**Searching among crystals of two elements for a crystal with a prescribed effective electron mass**

We search 11 crystals of two elements for a crystal with an effective electron mass of 0.182 mₑ, accepting deviations up to 0.030 mₑ. Each candidate is calculated separately with PBE in GPAW 26.7.0. Earlier calculations provide the minimum direct gap for every candidate, and these values are collected in the table below.

```
candidate	minimum direct gap (eV)
Rb2Se (antifluorite)	2.083
CaSe (rock salt)	3.015
YF3 (ReO3 type)	7.625
AgTe (Pnma)	0.340
NaI (CsCl type)	2.834
AgI (zinc blende)	1.343
SiO2 (Cc)	5.494
GeO2 (I-4m2)	3.421
YF3 (Fm-3m)	6.094
Sn2O3 (P2_1/c)	1.458
GeC7 (P-43m)	2.447
```

The choice of candidate follows a trend seen in earlier results for crystals of two elements: where the minimum direct gap is larger, the effective electron mass is mostly larger as well. For NaI, with which the search opens, the result is 0.252 mₑ. This is too high, so the next candidate should have a smaller minimum direct gap. We choose Rb2Se, whose minimum direct gap is 2.083 eV, and obtain 0.317 mₑ. The result for Rb2Se moved away from the target, contrary to the rule of thumb, so the minimum direct gap is evidently not the only factor. The search continues nonetheless. Since the result lies above the target, we turn to a crystal with a smaller minimum direct gap, namely Sn2O3 at 1.458 eV. It gives 0.969 mₑ. With Sn2O3 the value moved in the wrong direction, so the minimum direct gap alone does not decide the result. Nevertheless, the search is continued. Since the result lies above the target, we turn to a crystal with a smaller minimum direct gap, namely AgTe at 0.340 eV. It gives 0.198 mₑ. The crystal therefore matches the target within the tolerance and is the one the search was looking for.